Runs with PET-OMat-S in UPET are used to find the biaxial strain in the (100) plane at which GaInSbAs (Pmm2) reaches an in-plane stress of 1.4 GPa. A deviation of up to 0.1 GPa is accepted. Calculations are available only at -1.6, -0.8, +0.8 and +1.6 %.

The search starts at -1.6 %. The result is -1.5 GPa. A result that is too low calls for a change of setting. The change is chosen because more stretching needs more tensile stress. +0.8 % is taken next. It yields 0.7 GPa. By a straight line through the last two results, the target lies at about +1.56 %. Of the available settings, +1.6 % is nearest. It yields 1.4 GPa. This is within the tolerance. The search ends here.